Using GPAW with PBE+D3(BJ), candidates from 9 crystals of space group P4mm are calculated one by one until the minimum direct gap matches 1.0 eV within 0.1 eV. Known from earlier calculations, the formation energy of each candidate is given in the following table.

```
candidate,formation energy (eV/atom)
CaZrI2O2,-2.5928
NaNbSb2O6,-1.6970
MgSnO2,-1.7811
CaSnO2,-2.0337
MgZrO3,-2.8329
ScCuI2F2,-2.0387
Sr2SnPbF8,-3.0815
SrSnO2,-2.0097
AgSbO2,-0.6581
```

The choice is guided by earlier results for crystals of space group P4mm, where a smaller minimum direct gap is mostly found together with a higher formation energy.

We start with MgZrO3. Its minimum direct gap comes out as 2.9 eV.

With the value above the target, NaNbSb2O6 is chosen for its higher formation energy of -1.6970 eV/atom. It yields 1.3 eV.

That is too high, so the next candidate should have a higher formation energy: AgSbO2, with -0.6581 eV/atom. It gives 1.0 eV.

The search among the candidates therefore ends with this crystal, whose result lies within the tolerance.